We search among 16 films with (001) faces that contain carbon for one with a density of states near the Fermi level of 0.394 states/eV per atom. A difference of 0.010 states/eV per atom is allowed. Each candidate is calculated in turn with PBE in GPAW 26.7.0.

The table shows the mean nearest-neighbour distance for each candidate. These values come from earlier calculations.

```
candidate        crystal structure                     film  mean nearest-neighbour distance (Å)
HfC(001)                 rock salt                   14.0 Å                                 2.28
Nb3V2C5(001)                     –   11 Å, V at the surface                                 2.11
TaC(001)                         –  11 Å, Ta at the surface                                 2.19
TaNb2C3(001)                I4/mmm                   20.2 Å                                 2.20
Ta2Nb3C5(001)                    –  11 Å, Ta at the surface                                 2.18
HfTaNbC3(001)                    –  10 Å, Nb at the surface                                 2.22
ZrNbC2(001)                      –   9 Å, Zr at the surface                                 2.23
Ti2C(001)                    Fd-3m                    4.3 Å                                 2.09
HfTa2C3(001)                     –  10 Å, Ta at the surface                                 2.22
Hf2Ta4V3C9(001)                  –  14 Å, Hf at the surface                                 2.14
TiTa2C3(001)                  Immm                   18.8 Å                                 2.18
Nb3Mo2C5(001)                    –  11 Å, Mo at the surface                                 2.16
ZrC(001)                 rock salt                   11.8 Å                                 2.30
Ti2Nb3C5(001)                    –  11 Å, Ti at the surface                                 2.15
NbC(001)                 rock salt                    9.0 Å                                 2.14
TiC(001)                         –   9 Å, Ti at the surface                                 2.13
```

Among films with (001) faces that contain carbon, a larger mean nearest-neighbour distance mostly goes with a lower density of states near the Fermi level. Earlier results show this. It guides our choice. We start with TaC(001). The result is 0.348 states/eV per atom. The result is too low. A crystal with a smaller mean nearest-neighbour distance should help. We choose Nb3Mo2C5(001), at 2.16 Å, and get 0.522 states/eV per atom. This lies above the target. So we move to a larger mean nearest-neighbour distance. Ta2Nb3C5(001) has 2.18 Å and gives 0.399 states/eV per atom. We have found a match. Ta2Nb3C5(001) gives 0.399 states/eV per atom.